## Finding the pressure that gives CaHfAl2O6 (R32) a desired band gap

At which pressure does the band gap of CaHfAl2O6 (R32) come to 4.032 eV, within 0.008 eV? We settle this by calculations with PBEsol in VASP 6.6.1. Calculations are available only at the following settings: 0, 3, 6, 9 and 12 GPa.

At 0 GPa, the first run gives 3.903 eV. The opening run was placed at the edge of the range of settings. Its result fell short of the target, which leaves only the settings on one side to explore. Moving to 3 GPa gives 3.950 eV. From a linear estimate based on the last two runs, the target should be reached near 8.2 GPa. The closest setting we can use is 9 GPa, and it yields 4.033 eV. This is within the tolerance, so the search ends here after three runs.